The task was to identify which of 9 crystals of space group P2/m has a volume per atom of 20.168 Å³ within 0.300 Å³. The volume per atom was computed successively for individual candidates with rev-vdW-DF2 in VASP.

Below, each candidate is listed together with its known mean atomic mass.

```
candidate  mean atomic mass (u)
PtSnTe4                  137.36
Pt2Se3S                  109.86
HfPtS4                    83.64
TiSnTe4                  112.83
PtSnSe4                  104.95
PtSnS4                    73.67
ZrWS4                     67.22
ZrPdTe4                  118.01
PdPtTe4                  135.32
```

Earlier results for crystals of space group P2/m show that those with a higher mean atomic mass mostly have a larger volume per atom. This trend was used to guide the choice among the candidates.

1. For PdPtTe4, the first candidate, the calculation yields 24.925 Å³.
2. The value lies above the target. The next candidate, PtSnSe4, has a lower mean atomic mass of 104.95 u and gives 23.299 Å³.
3. To lower the result, we selected a crystal with a lower mean atomic mass: HfPtS4, at 83.64 u. Its calculation yields 20.304 Å³.

This agrees with the target of 20.168 Å³ within the tolerance, so this crystal is the one sought, identified after three runs.